Aim: find the strain along [1-100] under uniaxial stress at which the density of TaMoSe4 (P-6m2) reaches 8.049 g/cm³, within 0.009 g/cm³. Calculations with PBE+D3(BJ) in the unnamed plane-wave code answer this. Runs are possible only at -1.2, 0, +1.2 and +2.4 %.

First run at 0 %. Result: 7.990 g/cm³.

The value is too low. We know that stretching a crystal usually lowers its density. So we move to -1.2 %. The result is 8.047 g/cm³. The result is close enough to the target. No further run is needed.